At which biaxial strain in the (0001) plane the density of Si3Ge (R3m) comes to 2.923 g/cm³, within 0.010 g/cm³, is settled here by calculations with PBE in CP2K. Only the settings 0, +1.5, +3 and +4.5 % were available for the runs.

Starting at 0 %, the calculation gives 3.071 g/cm³. It is known that stretching a crystal usually lowers its density. With the present value too high, the next run therefore uses +3 %, which yields 2.925 g/cm³. The tolerance is satisfied at this point, which concludes the search.